# Target formation energy among crystals that contain titanium

The question is which of 15 crystals that contain titanium reaches a formation energy of -0.480 eV/atom, within 0.100 eV/atom. I compute the candidates one by one with MS2 in VASP 6.6.1. The table gives the volume per atom of each candidate, taken from earlier calculations.

| candidate | volume per atom (Å³) |
|---|---|
| Ti2AlRu3 (P4/mmm) | 13.9 |
| ZrTiN2 (P4/mmm) | 10.9 |
| TiNbPb2O6 (Pmm2) | 12.9 |
| PbTiO3 (cubic perovskite) | 12.1 |
| KLaTi2O6 (I-42m) | 11.9 |
| Hf2TiC3 (P-3m1) | 11.6 |
| MgTiO3 (P4mm) | 12.3 |
| ZrHf2TiO8 (P-42m) | 10.7 |
| NaLaTi2O6 (I-42m) | 11.5 |
| Ti2W2Si3Ge (Pmm2) | 14.6 |
| ZrHfTi2O8 (P422) | 10.4 |
| TiTaNbCo9 (P4mm) | 11.4 |
| KLaZrTiO6 (I-4) | 12.8 |
| TiSnO3 (Amm2) | 12.4 |
| TiIn (P4/mmm) | 18.6 |

Earlier results for crystals that contain titanium show that those with a larger volume per atom mostly have a higher formation energy. I used this to choose among the candidates.

The first candidate is ZrHf2TiO8, with a formation energy of -3.548 eV/atom. The result is too low. I move to a larger volume per atom and try Ti2W2Si3Ge (14.6 Å³), which gives -0.200 eV/atom. Drawing a straight line through the last two results, I expect the target at a volume per atom of about 14.3 Å³. Ti2AlRu3, with 13.9 Å³, is nearest and gives -0.808 eV/atom. The search ends here with no match. Judging by what I have computed and by the rule I followed, the volume per atom should lie between 13.9 Å³ and 14.6 Å³. Among the candidates I have not yet tried, none lies there. Of all the crystals I did compute, Ti2W2Si3Ge came closest, with -0.200 eV/atom.